The target is a lattice parameter b of 7.9120 Å ± 0.0070 Å for Ti2CuW3 (C2). The pressure is varied and each setting is evaluated with PET-OMAD-S in UPET. Calculations are available only at the following settings: 0, 3, 6 and 12 GPa.

The search starts at 0 GPa, giving 8.0536 Å.
The result so far is too high. Given that pressure usually shortens the lattice parameters, 6 GPa is chosen next and yields 7.9771 Å.
A straight line through the last two runs reaches the target at about 11.1 GPa. The nearest available setting, 12 GPa, gives 7.9104 Å.
As this is within tolerance of the target value, no further runs are needed.